Using MACE and MACE-MPA-0+D3(BJ), the change in volume per atom is calculated for candidates from a set of 10 point defects in crystals that contain tantalum, one at a time, until a value within 0.100 % of 1.292 % is found.

The distance to the site's neighbours of each candidate, known from earlier calculations, is listed below.

```
candidate,crystal structure,defect,mean distance to neighbours (Å)
TaNbN2,Cm,"Hf-doped, cell of 32 atoms",2.2201
TaAs,I4_1md,"Ge-doped, cell of 36 atoms",2.6090
TaNbO5,Pmn2_1,"N-doped, cell of 28 atoms",2.0312
Ta2O5,C2/c,5% N,1.9059
ScTaSi2O8,I-4m2,"Sb-doped, cell of 36 atoms",1.8658
Ta3S5,P1,"Nb-doped, cell of 32 atoms",2.4597
Ta2VO6,P4_2/mnm,"In-doped, cell of 36 atoms",2.1657
TaBO4,I4_1/amd,"Si-doped, cell of 36 atoms",1.5948
LiTaO3,R-3,25% W,2.0154
TaNbV2O10,Pm,5% N,1.6042
```

In earlier results for point defects in crystals that contain tantalum, crystals with a larger distance to the site's neighbours mostly had a smaller change in volume per atom, and this is used to direct the search. For Ge-doped TaAs, the first crystal calculated, the change in volume per atom comes out as 0.016 %. The value is too low. Hf-doped TaNbN2, with its smaller distance to the site's neighbours of 2.2201 Å, is calculated next and yields 0.639 %. From a linear estimate, the target corresponds to a distance to the site's neighbours near 1.8125 Å. Sb-doped ScTaSi2O8, with 1.8658 Å, is the nearest remaining choice and gives 3.950 %. Joining the last two results by a straight line gives a distance to the site's neighbours of about 2.1502 Å for the target. The closest candidate left is In-doped Ta2VO6, at 2.1657 Å, which yields 1.327 %. This is the crystal that was looked for. No further candidates are examined.